Out of 11 crystals of space group C2/m, we want one whose Young's modulus comes to 428.72 GPa, with a tolerance of 10.00 GPa. The Young's modulus is computed with PET-MAD-S 1.6 in UPET, one candidate after another. The table below lists the volume per atom of each candidate, taken from earlier calculations.

\begin{tabular}{lr}
\hline
candidate & volume per atom (Å³) \\
\hline
Ti5C2N3 & 9.819 \\
Sr2Ta2GaIr4 & 21.979 \\
Y2Sc3AlN6 & 11.965 \\
Y5InN6 & 14.429 \\
AlCdIr4B4 & 11.883 \\
Nb3CN2 & 10.999 \\
WMoSi4 & 13.307 \\
In2BiSbTe4 & 33.167 \\
Ti2NbAl9 & 15.673 \\
Ge7Se5S2 & 21.904 \\
Hf3S4 & 19.371 \\
\hline
\end{tabular}

Within crystals of space group C2/m, earlier results link the two properties. Crystals with a larger volume per atom mostly have a lower Young's modulus, and we pick the next candidate with this in mind.

1. First we calculate In2BiSbTe4 and get 39.85 GPa.
2. To bring the result up, we choose Y2Sc3AlN6, whose volume per atom of 11.965 Å³ is smaller. Its result is 318.08 GPa.
3. That is too low, so we move to a crystal with a smaller volume per atom: Ti5C2N3, at 9.819 Å³. It gives 425.20 GPa.

This is the one we were looking for, found after three runs.